Goal: find the biaxial strain in the (0001) plane at which LaLuAl2O6 (R32) has a minimum direct gap of 4.87 eV, give or take 0.02 eV. Method: PBEsol in VASP 6.6.1. For this check, the available settings are -1.2, 0, +1.2 and +2.4 %, so the answer has to come from one of those.

Starting point -1.2 %, result 5.00 eV. The value from the first run is too high, and that run used the end setting of the range. So the only settings worth trying are on the opposite side. With +1.2 % the result is 4.91 eV. A straight line through the last two runs reaches the target at about +2.3 %. The nearest available setting is +2.4 %, which gives 4.81 eV. The target of 4.87 eV lies between the results for +1.2 % and +2.4 %, which are neighbouring settings, but neither result is within the tolerance. The closest is +1.2 %, with 4.91 eV. A straight line between the two results reaches the target at about +1.7 %.